A crystal with a chosen longitudinal speed of sound among crystals of three elements

The task in this entry is to find, among 16 crystals of three elements, one whose longitudinal speed of sound is 4.33 km/s within 0.20 km/s. Each candidate is calculated separately with PET-OMat-S in UPET. The table below gives the known mean atomic mass of all candidates.

```
candidate          mean atomic mass (u)
Sc2CN (R-3m)                         29
PtSn3Se8 (R-3m)                      99
MnGa2O4 (spinel)                     37
In5Sb3As2 (R3m)                     109
MgSiAs2 (P3m1)                       51
Hf4Pt7Ge6 (Im-3m)                   148
Al8P3N5 (P3m1)                       24
WSiN2 (P3m1)                         60
MgGeO3 (R-3)                         29
CoNiRu (Imm2)                        73
Co2Ni2Ag (R-3m)                      69
TaAl10W (P312)                       53
AlCoNi (I4mm)                        48
Mn4BC (Pbcm)                         40
Nb2CoNi (Pmmm)                       76
In5As2P3 (I-4m2)                     82
```

In earlier results for crystals of three elements, crystals with a higher mean atomic mass mostly had a lower longitudinal speed of sound. I rely on this when picking the next candidate. The first candidate is TaAl10W, and its longitudinal speed of sound comes out as 6.47 km/s. Too high. I therefore pick PtSn3Se8, whose mean atomic mass is higher at 99 u, and obtain 3.04 km/s. On a straight line through the last two results the target lies at a mean atomic mass of about 82 u, so I go to In5As2P3, which comes nearest among the rest at 82 u. It yields 4.34 km/s. With this result the crystal matches the target, and I stop.